Finding the share of Si replaced by Ge that gives Si3Sn (Fmm2) a target bulk modulus

Calculations with GFN1-xTB, done in tblite, are used to find the share of Si replaced by Ge at which the bulk modulus of Si3Sn (Fmm2) comes to 72 GPa, within a tolerance of 1 GPa. For reference, the available settings are 0, 33.3, 66.7 and 100 %, and no others.

The first run, at 66.7 %, gives 67 GPa.
The first value falls short of the target. A second run at 33.3 % shows the direction of change and gives 72 GPa.
The result meets the target within the tolerance, which ends the search after two runs.